### Exercise: tuning the band gap of Si4SnC5 (I-4m2) through the shear strain between [110] and [001]

We want the shear strain between [110] and [001] at which Si4SnC5 (I-4m2) has a band gap of 1.052 eV. A deviation of up to 0.005 eV is acceptable. The calculations use PBE in ABINIT. The allowed settings are 0, +1.12, +2.25 and +3.38 %, and no others.

At 0 %, the calculation gives 1.143 eV. The first setting lies at the end of the range. Its value is too high. So the search continues on the one side that is left, with +2.25 %. This gives 1.101 eV.

We keep going in the same direction, to +3.38 %. The value there is 1.051 eV. This is within the tolerance. The search ends here.